**Finding the pressure that gives ZrTi (CsCl type) a chosen Fermi velocity**

Calculations with PBEsol in SIESTA 5.4.2 are used to find the pressure at which the Fermi velocity of ZrTi (CsCl type) comes to 3.4 ×10⁵ m/s, within 0.1 ×10⁵ m/s. The available runs cover 0, 5, 10 and 15 GPa and nothing in between.

Starting from 0 GPa, the calculation gives 3.2 ×10⁵ m/s. The search began at one boundary of the settings, where the value proved too low. Moving to the only side left, it tries 5 GPa and finds 3.5 ×10⁵ m/s. With the target reached within the tolerance, no further runs are needed. In total the search took two runs. To hit 3.4 ×10⁵ m/s exactly, interpolation between the runs suggests a setting of about 3.33 GPa.